**Which of the crystals that contain bismuth has the wanted volume per atom**

The task: among 13 crystals that contain bismuth, find a crystal with a volume per atom of 18.3 Å³, within 1.0 Å³. VASP with PBE calculates one candidate after another. The known mean atomic mass of all candidates appears in the following table.

| candidate | structure | mean atomic mass (u) |
|---|---|---|
| Rb2NiBi2 | Cmcm | 129.5 |
| Mg2Bi | P6/mmm | 85.9 |
| Ga3Bi2P | Imm2 | 109.7 |
| AlFe2BiO6 | R3 | 44.4 |
| LiScBi2O7 | C2 | 52.9 |
| NbBiO4 | P2/c | 61.0 |
| Ni2GeBi | Amm2 | 99.7 |
| MgBi2O6 | P4_2/mnm | 59.8 |
| NaBiO2 | I4_1/amd | 66.0 |
| MnCoBiSb3 | Pm | 114.7 |
| Ag5Bi | R32 | 124.7 |
| Rb4NiBi2 | C222_1 | 116.9 |
| Ba4BiSb | Cmmm | 146.7 |

To choose among the candidates, the search uses what earlier results show for crystals that contain bismuth, namely that a higher mean atomic mass mostly comes with a larger volume per atom.

We begin with LiScBi2O7 and obtain 14.0 Å³.

A higher mean atomic mass should raise the value, so we try NaBiO2 (66.0 u) and find 15.3 Å³.

A linear estimate gives a mean atomic mass of about 96.2 u. Ni2GeBi comes nearest among the remaining candidates, with 99.7 u, and its result is 17.2 Å³.

From a straight line through the last two results, the target corresponds to a mean atomic mass of about 119.2 u. Of the crystals left, Rb4NiBi2 (116.9 u) fits best and returns 44.7 Å³.

The last two points, on a straight line, place the target near a mean atomic mass of 100.4 u. We choose Ga3Bi2P, whose mean atomic mass of 109.7 u comes closest, and obtain 28.7 Å³.

The search ends here without a match. The results so far, together with the rule that guides the search, place the wanted crystal at a mean atomic mass between 99.7 u and 109.7 u, but none of the untried candidates falls in that range. The closest result is that of Ni2GeBi, at 17.2 Å³.